The task is to find the pressure that brings the elastic constant C11 of PbS (rock salt) to 174.3 GPa, within 2.0 GPa. Each run uses LDA in Quantum ESPRESSO. Runs are possible at 0, 1, 2 and 3 GPa only.

The search begins at 0 GPa, which yields 163.6 GPa. The first result, from a setting at the end of the range, lies below the target. The remaining settings all lie on one side, and the search picks 2 GPa from them. This run returns 187.0 GPa. A linear estimate from the last two runs puts the target near 0.9 GPa. The run at 1 GPa, the closest setting available, gives 175.5 GPa. This meets the target of 174.3 GPa within the tolerance, so no further run follows.